# Setting the formation energy of MnPdGe (P-62m) through the choice of share of Ge replaced by Si

Using VASP with LDA, we change the share of Ge replaced by Si for MnPdGe (P-62m) until its formation energy lies within 0.008 eV/atom of -0.300 eV/atom. Runs can be done only at 0, 33.3, 66.7 and 100 %.

The first run, at 100 %, gives -0.352 eV/atom. Since the first run, at an extreme setting, came out too low, the search can only move in one direction. 66.7 % is next and yields -0.302 eV/atom. The result is close enough to -0.300 eV/atom, and the search ends here.